We are looking among 13 crystals of space group P1 for one with a formation energy of -1.47 eV/atom, give or take 0.10 eV/atom. Each candidate is calculated separately with PBEsol in VASP 6.6.1. Earlier calculations give the mean nearest-neighbour distance of each candidate. The table below lists them.

```
candidate,mean nearest-neighbour distance (Å)
MnReSb8,2.6004
Cd10Hg2Te10SeS,2.7314
Zn6Te2Se3S,2.4598
LuScSiGeO7,1.7659
Al12BiSb2As3P6,2.4209
Cu4SiGeS6,2.1997
Al4In6SbAs8P,2.5214
Ge3SnSe2S6,2.2662
Ta2SbAsO8,1.9121
ScTiInSiO7,1.7837
Mg3ZnHg2Se6,2.5278
Hf3Si2Ge2SnO16,1.7248
Ga6In2SbAsP6,2.3938
```

The choice follows a trend seen for crystals of space group P1. Earlier results show that a larger mean nearest-neighbour distance mostly comes with a higher formation energy. For Al12BiSb2As3P6, the first candidate, the formation energy is -0.35 eV/atom. Above the target, so a smaller mean nearest-neighbour distance is next: Cu4SiGeS6 with 2.1997 Å. Result: -0.43 eV/atom. Too high. We move to a smaller mean nearest-neighbour distance and take ScTiInSiO7, with 1.7837 Å, which gives -2.85 eV/atom. The linear estimate from the last two results is a mean nearest-neighbour distance of about 2.0209 Å. Of those left, Ta2SbAsO8 is nearest at 1.9121 Å: -2.22 eV/atom. So here is where the search ends. Going by the results so far and the rule we searched with, the crystal we want should have a mean nearest-neighbour distance between 1.9121 Å and 2.1997 Å. None of the untried candidates falls in that window. The closest we got was Ta2SbAsO8, at -2.22 eV/atom.